The mean nearest-neighbour distance of Be4AlCu (F-43m) is to be brought to 2.2792 Å, within 0.0060 Å, by choosing the biaxial strain in the (110) plane. Calculations use PBE in VASP 6.6.1. Only the settings -4.5, -3, -1.5 and 0 % are available for calculation.

Starting at -3 %, the result is 2.2293 Å. The last result was too low. The relevant physical fact is that stretching a crystal usually moves its atoms apart. Accordingly, 0 % was chosen next. This run gave 2.2925 Å. The target lies between the results at -3 % and 0 %. The next run is at -1.5 %, between the two, and gives 2.2611 Å. The settings -1.5 % and 0 % are neighbours among those available. The target of 2.2792 Å lies between their results. Neither result is within the tolerance. The closer one comes from 0 %, with 2.2925 Å. A straight line between the two results reaches the target at about -0.6 %.